WMoN2 (P-3m1): the strain along [0001] under uniaxial stress that gives a Fermi velocity of 6.911 ×10⁵ m/s within 0.020 ×10⁵ m/s is sought. Each run uses PBEsol in SIESTA 5.4.2. Before this step, each structure was relaxed with PBE. Runs are possible only at -1.5, 0, +1.5 and +3 %.

Starting at 0 %: 7.321 ×10⁵ m/s. Too high, and the direction is not yet known. Second run at +3 %: 6.921 ×10⁵ m/s. That meets the target of 6.911 ×10⁵ m/s within tolerance. Search closed after two runs.